Task: find the shear strain between [1-100] and [0001] at which the Fermi velocity of CrTe (NiAs type) reaches 3.584 ×10⁵ m/s within 0.005 ×10⁵ m/s, using LDA (VWN) calculations in FLEUR. Structures: relaxed with PBE before these calculations. Only the settings 0, +1.8, +3.6 and +5.4 % are available for runs.

The run at +3.6 % comes out at 3.548 ×10⁵ m/s. Too low, but which way to go is not yet known. At +1.8 %: 3.583 ×10⁵ m/s. The result is close enough to 3.584 ×10⁵ m/s, so the search is complete after two runs.